Our goal is a lattice parameter a of 4.8022 Å, within 0.0600 Å, and the candidates are 12 crystals with the rock-salt structure. Each is calculated separately with PET-OMat-S using UPET.

For each candidate, the mean atomic mass is known in advance, as shown in the following table.

```
candidate  mean atomic mass (u)
HoP                        98.0
NaH                        12.0
NiSi                       43.4
HoN                        89.5
RbI                       106.2
HoAs                      119.9
NaSb                       72.4
HoSb                      143.3
GaAs                       72.3
TiN                        30.9
ZrSi                       59.7
ZrB                        51.0
```

In earlier results for crystals with the rock-salt structure, a higher mean atomic mass has mostly been accompanied by a larger lattice parameter a. We use this trend to decide which of the candidates to examine.

1. The search begins with RbI, which yields 7.4929 Å.
2. Since the value lies above the target, we turn to a crystal with a lower mean atomic mass, namely TiN with 30.9 u, and obtain 4.2542 Å.
3. The linear estimate based on the two most recent results is a mean atomic mass of about 43.6 u. NiSi comes closest among the remaining crystals, at 43.4 u, and gives 4.7428 Å.

Because this result meets the target of 4.8022 Å within the tolerance, this crystal is the one the search was after.